At which biaxial strain in its plane does the minimum direct gap of WS2 (single layer) reach 1.609 eV, give or take 0.020 eV? Calculations with revPBE in SIESTA 5.4.2 can answer that. Results can be obtained for 0, +0.75, +1.5 and +3 % and nothing in between.

A first calculation at 0 % yields 1.793 eV. The opening run sat at one end of the range of settings, and its value was too high. With only one direction left to explore, we move to +0.75 %, which produces 1.698 eV. A linear estimate from the last two runs points to about +1.45 %. The nearest setting we can use is +1.5 %, and it gives 1.609 eV. This is close enough to the target of 1.609 eV, and the search stops.